### Looking for a target band gap among crystals that contain aluminium

The goal: among 14 crystals that contain aluminium, find a band gap of 4.79 eV. Within 0.20 eV is fine. The band gap comes from mBJ, run in VASP, candidate by candidate. One thing to know: the crystal structures came from an earlier relaxation with r2SCAN. First, the mean atomic mass. We already have it for all of them:

```
candidate      structure  mean atomic mass (u)
ScAl4GaIn2O12         P1                    32
Y2Sc2AlInN6         P2/m                    41
AlIn5N6             P31m                    57
Al2BN3            P6_3mc                    18
AlIn2BN4              Cm                    40
YAlGa2N4             I-4                    39
Al2Ga3InN6            Cm                    38
LaLu5Al2O12           Cm                    63
ScAlO3              Imma                    24
Y3Al4N7             C2/m                    34
AlIn2Sb3            Imm2                   104
AlGaIn2S5O            Cm                    50
Al4Sb3As            Pmm2                    69
Al2Ga4PN5             C2                    36
```

Here is a useful trend. Among crystals that contain aluminium, when the mean atomic mass is higher, the band gap is mostly smaller. Earlier results show this. We follow it.

We start with AlGaIn2S5O. Its band gap comes out at 1.66 eV. The value is too low, so we move to a lower mean atomic mass. We take Al2BN3 (18 u) and get 5.59 eV. Draw a straight line through the last two results. Target at a mean atomic mass of about 25 u. So we take ScAlO3, whose mean atomic mass is 24 u. That gives 4.68 eV. That matches 4.79 eV. This is the one. It took three runs.